For AlSb (zinc blende), we look for the share of Sb replaced by As that brings the mean nearest-neighbour distance to 2.6636 Å, within 0.0100 Å. Each setting is calculated with PET-OMAD-S, using UPET 0.3.1. The available settings are 0, 25, 50, 75 and 100 %. Runs at other values are not possible.

Starting at 50 %, the value comes out as 2.5318 Å. The result lies below the target. To find the direction, a second point is calculated at 75 %. It gives 2.4974 Å. Wrong direction. A run at 25 %, on the opposite side, gives 2.5630 Å. That moved toward the target without reaching it. Going further, to 0 %, gives 2.6654 Å. This is within the tolerance, so the search stops here.